A search was made for the biaxial strain in the (100) plane at which the density of Mn2AlSb (P2_1) equals 6.973 g/cm³ to within 0.010 g/cm³, using PBE as implemented in the unnamed code. Only the settings -1.6, -0.8, 0, +0.8 and +1.6 % can be examined, as the runs are restricted to these values.

A first run at +1.6 % produces 6.910 g/cm³. It is known that stretching a crystal usually lowers its density. As the result so far was too low, the search continued with 0 %, yielding 7.048 g/cm³. A straight line through the last two results reaches the target at about +0.87 %. The nearest available setting is +0.8 %, which gives 6.979 g/cm³. That result falls within the tolerance, which brought the search to an end.